A prescribed mean nearest-neighbour distance for NbMoN2 (P-6m2) and the thickness of a film with (11-20) faces required to reach it

The aim is to find the thickness of a film with (11-20) faces that brings the mean nearest-neighbour distance of NbMoN2 (P-6m2) to 2.06 Å, within 0.01 Å. This is done by a sequence of calculations with SevenNet-l3i5 in SevenNet 0.13.0. The settings open to calculation are restricted to 4.4, 5.9, 7.3 and 8.8 Å.

The first run, at 7.3 Å, gives 2.08 Å.
This value is too high. Since a single run does not show in which direction to proceed, a second run is made at 5.9 Å. It gives 2.06 Å.
Since this falls within the tolerance, the search is complete, two runs having been made.